Finding the pressure that gives Ga2TeSe (P3m1) a chosen lattice parameter c

At what pressure does the lattice parameter c of Ga2TeSe (P3m1) reach 30.48 Å, within 0.10 Å? We answer this with calculations using PBE+D3(BJ) in GPAW 26.7.0. Only the following settings are available for runs: 0, 2, 4 and 6 GPa.

At 0 GPa, the starting point, the result is 32.39 Å. Our current result is too high. We know that pressure usually shortens the lattice parameters, and this tells us to move to 4 GPa. There the value is 30.84 Å. The change was in the right direction but too small. Going further, to 6 GPa, we find 30.45 Å. Since this is within the tolerance, the search is finished after three runs. If we interpolate between the runs, we find that 30.48 Å itself would be reached near 5.85 GPa.

The table below lists every run described above, in the order in which it was carried out.

| pressure (GPa) | c (Å) |
|---|---|
| 0 | 32.39 |
| 4 | 30.84 |
| 6 | 30.45 |